**Screening of crystals that contain sulfur for a given mean nearest-neighbour distance**

The goal is a crystal with a mean nearest-neighbour distance of 2.8810 Å, within 0.0200 Å. The candidates are 13 crystals that contain sulfur. We compute them one after another with MACE-MPA-0 in MACE 0.3.16.

Each candidate is listed with its known mean atomic mass.

| candidate | mean atomic mass (u) |
|---|---|
| Ag2S (P4_32_12) | 82.6 |
| InAgS2 (I4/mcm) | 71.7 |
| Si3GeC2S2O2 (P1) | 27.7 |
| ZnCuTeS (R3m) | 72.1 |
| ZrSiGe2S8 (Immm) | 43.4 |
| Sc3S2 (R-3m) | 39.8 |
| Na2LiGa3Se3S3 (P31m) | 49.6 |
| LiSbS2 (P3m1) | 48.2 |
| MgCd3S4 (P3m1) | 61.2 |
| Ba2GeSe2S2 (P2_1/m) | 81.3 |
| Mg5HgSe5S (Cm) | 62.4 |
| Sn8Pb2Te8SeS (Cmmm) | 124.8 |
| Mg8TeSe3S4 (P3m1) | 42.9 |

Earlier results for crystals that contain sulfur show that a higher mean atomic mass mostly goes with a larger mean nearest-neighbour distance. This trend guides the choice of candidates. The search begins with ZnCuTeS. Its mean nearest-neighbour distance is 2.3736 Å. The result undershoots. A higher mean atomic mass should help, so we take Sn8Pb2Te8SeS (124.8 u). It returns 3.1149 Å. The result is too high. We therefore pick a crystal with a lower mean atomic mass: Ag2S, at 82.6 u. It gives 2.5679 Å. The search ends without a match. The results so far and the search rule place the wanted crystal at a mean atomic mass between 82.6 u and 124.8 u. No untried candidate has a mean atomic mass in that range. The closest result was that of Sn8Pb2Te8SeS, at 3.1149 Å.